# Matching a set band gap within a group of crystals of three elements

We search 11 crystals of three elements for a band gap of 1.907 eV, within 0.300 eV. Each candidate needs its own calculation. These use GLLB-SC in GPAW. Structure relaxation was done separately, with r2SCAN. We already have the mean atomic mass of each candidate. The table shows these values.

| candidate | mean atomic mass (u) |
|---|---|
| TiSnS4 (I-4) | 49 |
| Ga3InAs4 (P-43m) | 78 |
| AlIn2P3 (Imm2) | 58 |
| AlIn2N3 (Imm2) | 50 |
| YCuO2 (P6_3/mmc) | 46 |
| TiSi3C4 (Amm2) | 23 |
| LiBO2 (P2_1/c) | 12 |
| Zn2BeF6 (C222) | 28 |
| BaCN2 (R-3m) | 44 |
| CsCdF3 (cubic perovskite) | 60 |
| MgCdO2 (P4/mmm) | 42 |

Earlier results for crystals of three elements show a trend. Those with a higher mean atomic mass mostly have a smaller band gap. We use this to choose the next candidate.

We start with TiSi3C4. The result is 2.602 eV. We are above the target. Next is MgCdO2, with a higher mean atomic mass of 42 u. Its result is 1.799 eV. This crystal meets the tolerance. The search ends after two runs.